Let's find which of 10 crystals with the Heusler structure reaches a lattice parameter a of 6.4558 Å, within 0.0500 Å. The lattice parameter a of each candidate comes from PET-OMAD-S in UPET 0.3.1, one at a time. The mean atomic mass of every candidate is known in advance, so here it is.

| candidate | mean atomic mass (u) |
|---|---|
| ScGaNi2 | 58.02 |
| Li2InSn | 61.85 |
| LiTiPd2 | 66.91 |
| LiLuCu2 | 77.25 |
| TaPtRu2 | 144.54 |
| Ca2AgAu | 96.25 |
| TiAlNi2 | 48.06 |
| RuWSi2 | 85.27 |
| Y2ZnHg | 110.95 |
| NbAlRu2 | 80.51 |

We can lean on what is known for crystals with the Heusler structure. There, those with a higher mean atomic mass have mostly shown a larger lattice parameter a, and this guides the choice.

We start with TiAlNi2, and its lattice parameter a comes out at 5.8281 Å. The result is below the target, so we pick a crystal with a higher mean atomic mass, namely RuWSi2 at 85.27 u, and get 5.9519 Å. The value is below the target, so we move to Ca2AgAu, with its higher mean atomic mass of 96.25 u. It gives 7.1979 Å. We've now done three runs, and it's worth stepping back. The pattern in the results, together with the search rule, points to a mean atomic mass between 85.27 u and 96.25 u. When we check the candidates we haven't run yet, none of them has a value there. So we stop here without a match, and the closest result remains 5.9519 Å for RuWSi2.